Screening crystals that contain gallium by minimum direct gap

Which of 17 crystals that contain gallium has a minimum direct gap of 1.2 eV, within 0.1 eV? We calculated the minimum direct gap for one candidate at a time with LAK in VASP. Relaxation of the structures had been done with PBE ahead of these runs. Each candidate's mean atomic mass, already known, is given below.

| candidate | mean atomic mass (u) |
|---|---|
| Y2Sc2GaN5 (R3m) | 40.7 |
| Ga2Se3 (Cc) | 75.3 |
| Ga4In2As3P3 (P3m1) | 68.9 |
| GaInP2 (P-4m2) | 61.6 |
| Cs2GaTlI3F3 (R3m) | 97.8 |
| GaAl3N4 (Pm) | 25.8 |
| AlGa5N6 (P31m) | 38.3 |
| Al3Ga2AsP4 (R3m) | 41.9 |
| GaIn3O6 (Cm) | 51.0 |
| Ga2BAs3 (Imm2) | 62.5 |
| Al4Ga4P7N (Cm) | 38.6 |
| Al5Ga2As5P2 (R3m) | 50.8 |
| Ga3InO6 (Cm) | 42.0 |
| Al3GaSb2P2 (R3m) | 57.0 |
| AlGaIn2Sb4 (Fmm2) | 101.7 |
| Ga2InAs3 (Imm2) | 79.8 |
| Ga2In3AsP4 (R3m) | 68.3 |

Earlier results for crystals that contain gallium suggest that the minimum direct gap is mostly smaller where the mean atomic mass is higher, and the search uses this as a guide.

For Y2Sc2GaN5, the first candidate, the minimum direct gap is 1.8 eV. That is too high, so next is a crystal with a higher mean atomic mass: Al5Ga2As5P2, at 50.8 u. It gives 2.0 eV. The result for Al5Ga2As5P2 moved away from the target, against the rule of thumb, so the mean atomic mass is not all that counts. The search continues. As the last result is too high, Ga2In3AsP4, with a higher mean atomic mass (68.3 u), was calculated next and gave 1.1 eV. That identifies the crystal sought, and no further candidates are needed.